The aim is to find, among 16 films that contain phosphorus, one with an electron affinity of 3.842 eV, give or take 0.040 eV. Candidates are calculated one by one with PBEsol in Quantum ESPRESSO.

The table below shows each candidate's band gap, as found in earlier calculations.

```
candidate           crystal structure    film  band gap (eV)
AlGa2InP4(010)                     Cm   9.8 Å          1.506
Al2GaP2N(11-20)                  P3m1   7.3 Å          1.368
NaPF6(001)                      Fm-3m  11.7 Å          7.153
AlGa3InP5(11-20)                  R3m   5.9 Å          0.411
GaAlP2(11-20)                     R3m   7.7 Å          1.211
Al3Ga2AsP4(010)                    Cm   7.8 Å          1.169
Cd2P3I(001)                      C2/c   7.4 Å          0.256
Al2GaIn3As3P3(010)                 Cm   6.1 Å          0.429
Al2AsP(110)                    Pmn2_1  13.6 Å          1.506
Al3As2P(11-20)                   P3m1   4.0 Å          1.952
Al3GaIn2As3P3(010)                 Cm  18.2 Å          1.007
Al2GaInP4(11-20)                 P3m1   7.8 Å          1.783
Al4GaAsP4(010)                     Cm   7.8 Å          1.200
AlGaSbP(11-20)                   P3m1  16.4 Å          0.384
Ga2InSb2P(010)                   Imm2   4.3 Å          0.215
Ga2In3As2P3(11-20)                R3m   6.1 Å          0.442
```

Among films that contain phosphorus, a larger band gap has mostly gone with a smaller electron affinity in earlier results. That is used here to pick candidates.

For the first candidate, AlGaSbP(11-20), the calculated electron affinity is 4.199 eV. The result is above the target. Moving to a larger band gap, we try Al2GaP2N(11-20) (1.368 eV), which gives 4.259 eV. Here the rule of thumb fails: Al2GaP2N(11-20) lands further from the target. Band gap is clearly only part of the picture. The search continues. To lower the result, a candidate with a larger band gap is selected: Al3As2P(11-20) (1.952 eV), giving 3.822 eV. This crystal meets the target, so the search is done.